We seek, among 13 crystals of space group Fm-3m, a crystal whose volume per atom is 17.7 Å³, to within 1.0 Å³. Candidates are calculated one after another with SCAN in VASP.

The table below lists the mean atomic masses of the candidates, which are already known.

```json
[
  {"candidate": "LaH3", "mean atomic mass (u)": 35.5},
  {"candidate": "Ba2TiNbO6", "mean atomic mass (u)": 51.1},
  {"candidate": "Cs2SnI6", "mean atomic mass (u)": 127.3},
  {"candidate": "Sr2ZrPbO6", "mean atomic mass (u)": 57.0},
  {"candidate": "Ba2TiSnO6", "mean atomic mass (u)": 53.7},
  {"candidate": "Cs3ScCl6", "mean atomic mass (u)": 65.6},
  {"candidate": "Rb2ZrCl6", "mean atomic mass (u)": 52.8},
  {"candidate": "Rb2TeI6", "mean atomic mass (u)": 117.8},
  {"candidate": "Cs2SnCl6", "mean atomic mass (u)": 66.4},
  {"candidate": "Rb3ScCl6", "mean atomic mass (u)": 51.4},
  {"candidate": "Li3Cd", "mean atomic mass (u)": 33.3},
  {"candidate": "Cs2SnBr6", "mean atomic mass (u)": 96.0},
  {"candidate": "NiWPb2O6", "mean atomic mass (u)": 75.3}
]
```

The choice is guided by a trend seen in earlier results for crystals of space group Fm-3m. In these, the volume per atom is mostly larger where the mean atomic mass is higher.

We begin with Cs2SnI6, which gives 45.4 Å³. The result exceeds the target. We therefore turn to Cs3ScCl6, whose mean atomic mass of 65.6 u is lower. Its value is 37.0 Å³. The next candidate, Li3Cd, has a lower mean atomic mass of 33.3 u, since the last result was too high. It gives 17.8 Å³. With this result the target is met within the tolerance. This crystal is the answer, and the search took three runs.